### Finding the thickness of a film with (11-20) faces that gives LiInTe2 (P3m1) a chosen mean nearest-neighbour distance

The question is at which thickness of a film with (11-20) faces the mean nearest-neighbour distance of LiInTe2 (P3m1) reaches 2.701 Å, within 0.001 Å. Calculations with PBEsol in GPAW are used to answer it. Calculations are available only at 4.5, 6.8, 9 and 11.3 Å.

The initial run is made at 6.8 Å and gives 2.695 Å.

This value is too low. One run does not show which way to move, so a second run is made at 4.5 Å. It gives 2.678 Å.

Since the last step went the wrong way, 9 Å is tried instead. It gives 2.700 Å.

This result is within the tolerance. No further run is needed.